For CaHfN2 (R-3m), the task is to find the share of Hf replaced by Zr at which the lattice parameter a equals 3.2832 Å to within 0.0020 Å. The runs below are PET-MAD-S 1.6 calculations done in UPET. Calculations are available at 0, 33.3, 66.7 and 100 % and at no other settings.

The first run, at 100 %, gives 3.3115 Å. The first run was made at an extreme setting, and the result was above the target. This leaves settings on one side only. We therefore try 66.7 % next and obtain 3.2978 Å.

From the last two runs, a linear estimate gives about 31 %. The run at 33.3 %, the nearest setting available, yields 3.2845 Å. With this result close enough to 3.2832 Å, the search ends after three runs.

The following table shows each of the runs described above, in chronological order.

```
share replaced (%)   a (Å)
100                 3.3115
66.7                3.2978
33.3                3.2845
```